Which of the crystals that contain titanium comes closest to the wanted bulk modulus

Among 8 crystals that contain titanium, one is sought whose bulk modulus equals 149 GPa to within 4 GPa. Candidates are calculated one by one with PET-OMAD-S in UPET.

The formation energy of each candidate is known from earlier calculations and is listed below.

| candidate | structure | formation energy (eV/atom) |
|---|---|---|
| TiTa2Al9 | C2/m | -0.348 |
| TiVB2 | Amm2 | -0.900 |
| Ti2VPd3Ge3 | Amm2 | -0.617 |
| TiVSi2 | Cmmm | -0.483 |
| Ti2MoCN2 | P3m1 | -1.216 |
| ZrTiMo2Si4 | Pm | -0.626 |
| HfTiSi4 | F222 | -0.611 |
| TiTaAl6 | Cmmm | -0.365 |

Previous results for crystals that contain titanium relate the two properties. Those with a higher formation energy mostly have a lower bulk modulus, and this directs the choice. The calculation for Ti2VPd3Ge3, the first candidate, yields 162 GPa. A value above the target calls for a higher formation energy. The choice is TiVSi2, whose formation energy is -0.483 eV/atom, and its result is 152 GPa. The search is complete. This crystal is the one that was looked for.